Among 9 crystals that contain lead, which one reaches a maximum atomic spin moment of 0.45 μB within 0.09 μB? The maximum atomic spin moment is calculated for a single candidate at a time, using LDA in VASP. The calculations start from structures that had already been relaxed with PBEsol. From earlier calculations, the density of states near the Fermi level of each candidate is already known, and the table below lists these values.

```
candidate            DOS within 0.2 eV of the Fermi level (states/eV per atom)
V2SnPbH2 (Pmm2)                                                          0.938
Fe3Co3Pb2C2 (Pmmm)                                                       0.808
Co3NiSiPb (P3m1)                                                         1.274
LaTiPb4 (P6/mmm)                                                         0.969
Ca2FePbO6 (I4/m)                                                         0.556
Sr2FePbO6 (I4/m)                                                         0.439
Zr2FePbO6 (P4/mmm)                                                       0.521
Ba2FePbO6 (Fm-3m)                                                        0.239
Fe3Co3Pb2C2 (P-4m2)                                                      0.908
```

Among crystals that contain lead, a higher density of states near the Fermi level has mostly gone together with a smaller maximum atomic spin moment in earlier results. This helps us decide which candidate to try. Starting with Ca2FePbO6, we get 1.84 μB. To bring the result down, we choose Fe3Co3Pb2C2 (P-4m2), whose density of states near the Fermi level is higher at 0.908 states/eV per atom. The calculation gives 0.49 μB. Its value matches the target of 0.45 μB within the tolerance, so this is the crystal the search was meant to find.